Which of 8 crystals of space group P2_1 that contain germanium has a formation energy of -0.4866 eV/atom, within 0.0300 eV/atom? The formation energy is calculated with PBE in the unnamed code, one candidate at a time. For each candidate, the mean nearest-neighbour distance is already available from earlier work. The table lists them.

| candidate | mean nearest-neighbour distance (Å) |
|---|---|
| Co4Si3Ge | 2.331 |
| Pd2SiGe | 2.501 |
| Mo2SiGe | 2.474 |
| Ni2SiGe | 2.372 |
| GeSnO4 | 1.837 |
| SiGeN2O | 1.707 |
| Pt2SiGe | 2.458 |
| CoPtSiGe | 2.366 |

In previous results for crystals of space group P2_1 that contain germanium, the formation energy is mostly higher when the mean nearest-neighbour distance is larger. That trend guides which candidate to try.

The search begins with SiGeN2O, whose formation energy is -1.0498 eV/atom. Below the target. Next is Co4Si3Ge, with a mean nearest-neighbour distance of 2.331 Å, which is larger. The calculation gives -0.4821 eV/atom. Since this lies within the tolerance, the search ends with this crystal.